Which share of N replaced by C gives ScN (rock salt) a bulk modulus of 154 GPa, allowing 2 GPa? The answer comes from calculations with PBE, run in the unnamed plane-wave code. Runs can only be done at 0, 25, 50, 75 and 100 %. Nothing in between is available.

A first run at 50 % gives a value of 173 GPa. This is too high, and a single run does not show which way to go. A second run at 100 % gives 153 GPa. The target of 154 GPa is met within the tolerance, and the search finishes after two runs.